# Finding a target band gap among crystals that contain mercury

Candidates: 8 crystals that contain mercury. Target: a band gap of 1.8 eV, within 0.1 eV. Method PBEsol, code SIESTA 5.4.2, one candidate per run. The structures used here come from an earlier relaxation with r2SCAN.

The mean atomic mass of each candidate is already known and is listed below.

| candidate | mean atomic mass (u) |
|---|---|
| Hg4PbTe4Se (R3m) | 160 |
| Zn4HgTe5 (R3m) | 110 |
| Ag4Hg4Pd (I4/mmm) | 149 |
| Mn4Hg2SeS5 (P3m1) | 72 |
| Ga2HgS4 (I-4) | 67 |
| CaHgGeSb2 (P-6m2) | 111 |
| Mg4Hg2SeS5 (P3m1) | 61 |
| MgCd2Hg3S6 (P3m1) | 87 |

Trend from earlier results, limited to crystals that contain mercury: higher mean atomic mass, mostly smaller band gap. Candidates are picked accordingly. Run 1 is Hg4PbTe4Se. Its band gap is 0.0 eV. This is too low, so the next candidate has a lower mean atomic mass: Ga2HgS4, with 67 u. It gives 1.8 eV. This crystal meets the criterion, so no further candidates are checked.